We seek, among 15 crystals that contain oxygen, one with a band gap of 2.8 eV (tolerance 0.1 eV). Candidates are calculated one by one with HSE06@PBE in GPAW. The crystal structures had previously been relaxed with PBE. The candidates are listed below with their mean atomic mass, which is known beforehand.

<table>
<tr><th>candidate</th><th>structure</th><th>mean atomic mass (u)</th></tr>
<tr><td>Sr4As2O</td><td>I4/mmm</td><td>74</td></tr>
<tr><td>HfSi3O8</td><td>Cmmm</td><td>33</td></tr>
<tr><td>LuAlGaInO6</td><td>Cm</td><td>48</td></tr>
<tr><td>HfWO5</td><td>Pmm2</td><td>63</td></tr>
<tr><td>SnO2</td><td>I4/m</td><td>50</td></tr>
<tr><td>NaLiMgC2O6</td><td>R3</td><td>16</td></tr>
<tr><td>HfPbO3</td><td>R3m</td><td>87</td></tr>
<tr><td>KYO2</td><td>R-3m</td><td>40</td></tr>
<tr><td>Lu4Te3O3</td><td>Cm</td><td>113</td></tr>
<tr><td>MgZn2O3</td><td>Imm2</td><td>34</td></tr>
<tr><td>Mg4ZnO5</td><td>I4/m</td><td>24</td></tr>
<tr><td>Al3InO6</td><td>R32</td><td>29</td></tr>
<tr><td>ZrSnO4</td><td>I4_1/a</td><td>46</td></tr>
<tr><td>RbInSiO4</td><td>P6_3</td><td>42</td></tr>
<tr><td>Si3GeO8</td><td>Pmmm</td><td>24</td></tr>
</table>

Earlier results suggest that, for crystals that contain oxygen, a higher mean atomic mass usually comes with a smaller band gap, so we choose accordingly.

The calculation for ZrSnO4, taken first, gives 4.7 eV. Above target, so the next candidate has a higher mean atomic mass. This is Sr4As2O, at 74 u, giving 2.0 eV. The linear estimate for the mean atomic mass is about 66 u. The nearest candidate left is HfWO5 (63 u), giving 2.8 eV. This is the crystal we were looking for, so the search ends here.